Task: pick out, from 9 crystals of space group R3 that contain oxygen, one with a density of 5.79 g/cm³ (within 0.10 g/cm³). The density comes from r2SCAN runs in the unnamed code, one crystal per run.

The known values of mean atomic mass for the candidates are as follows.

```
candidate   mean atomic mass (u)
HfZn2SnO6                  52.40
Sc3AlO6                    25.78
Li2TaAsO6                  36.57
Na2Nb2S3O3                 37.60
LiTa2AgO6                  57.27
AlIn3O6                    46.74
LaSc2AlO6                  35.18
NaTi2BiO6                  42.37
ScAlIn2O6                  39.76
```

Earlier work on crystals of space group R3 that contain oxygen helps here. In those crystals, the density mostly rises as the mean atomic mass rises. So we pick candidates accordingly. First up is Na2Nb2S3O3, with a result of 3.75 g/cm³. That is too low. So we pick a crystal with a higher mean atomic mass: HfZn2SnO6, whose mean atomic mass is 52.40 u. It gives 7.63 g/cm³. The last two results, joined by a straight line, point to a mean atomic mass of roughly 45.38 u. Next: AlIn3O6 (46.74 u), result 6.74 g/cm³. A straight line through the last two results puts the target at a mean atomic mass of about 40.70 u. Of the candidates left, ScAlIn2O6 comes nearest, at 39.76 u, and it gave 5.83 g/cm³. This crystal meets the target of 5.79 g/cm³. The search is complete.